## ScGaIn2O6 (R3): finding the strain along [1-100] under uniaxial stress that gives the wanted transverse strain

I want to know at which strain along [1-100] under uniaxial stress the transverse strain of ScGaIn2O6 (R3) reaches 0.302 %, within 0.070 %. I answer this with PBEsol calculations in Quantum ESPRESSO 7.5. The available runs cover -2, -1, +1 and +2 % and nothing in between.

Starting at +2 %, I obtain −0.713 %.
At this point the value was too low, and it is known that a crystal that is stretched in one direction usually shrinks across it. Following that, I tried −1 %, which gave 0.340 %.
This result meets the target within the tolerance, and two runs were enough.
Between the runs, the interpolated setting for exactly 0.302 % is about −0.89 %.